**Finding a crystal with a given density of states near the Fermi level among crystals that contain barium**

The search covers 13 crystals that contain barium, with the goal of a density of states near the Fermi level of 0.62 states/eV per atom within 0.02 states/eV per atom. One candidate at a time is calculated with LAK, run in VASP 6.6.1. The calculations start from structures that had previously been relaxed with PBE. The following table lists the candidates together with their known mean atomic mass.

```
candidate,structure,mean atomic mass (u)
BaHfTi2O6,P4/mmm,51
Ba2LaIrO6,Fm-3m,70
Ba2FeMoO6,Fm-3m,52
Ba2ZrNbO6,P4/mmm,55
BaP2,P6/mmm,66
BaFeCO2,P4/mmm,47
BaNi2SiPb,I4mm,98
Ba2TiMoO6,P4/mmm,51
Ba2ZrTaO6,P4/mmm,64
BaAs2,P6/mmm,96
BaLaSn2O6,R32,61
BaGaNi2Si,I4mm,71
BaSb2,P6/mmm,127
```

In earlier results for crystals that contain barium, candidates with a higher mean atomic mass have mostly had a higher density of states near the Fermi level. This is used here to narrow the choice.

We begin with BaP2, for which the calculation gives 0.42 states/eV per atom. The result lies below the target, so the next choice is BaAs2, with a higher mean atomic mass of 96 u. This gives 0.47 states/eV per atom. To raise the value toward the target, we move to a higher mean atomic mass with BaSb2, whose mean atomic mass is 127 u. Its result is 0.61 states/eV per atom. This crystal is therefore the one that was looked for, and the search ends here.